**Which of the crystals of space group R3 comes closest to a target band gap?**

Which of 10 crystals of space group R3 has a band gap of 3.536 eV, within 0.100 eV? The band gap is calculated with PBE in VASP 6.6.1, one candidate at a time.

Earlier calculations give the mean nearest-neighbour distance of each candidate, listed in the table below.

```
candidate	mean nearest-neighbour distance (Å)
Mn3CoSi4	2.2820
NaTeH6O6F	1.2018
Na2ZrMoO6	2.0340
MnSnSe3	2.5887
Ni8Si7Ge	2.3771
MgHf2CdO6	2.0726
KLiTa2O6	2.0245
Mg2HfSiO6	1.8954
Ti3FeSi4	2.4701
ZrTiZn2O6	1.9810
```

For crystals of space group R3, earlier results suggest that the band gap tends to be smaller when the mean nearest-neighbour distance is larger. We let this guide the search.

The first candidate is Mg2HfSiO6, and its band gap comes out as 4.848 eV. Since the value is too high, we look for a larger mean nearest-neighbour distance. MgHf2CdO6, at 2.0726 Å, gives 3.500 eV. The result fits the target of 3.536 eV, so this is the crystal we wanted. In all, the search took two runs.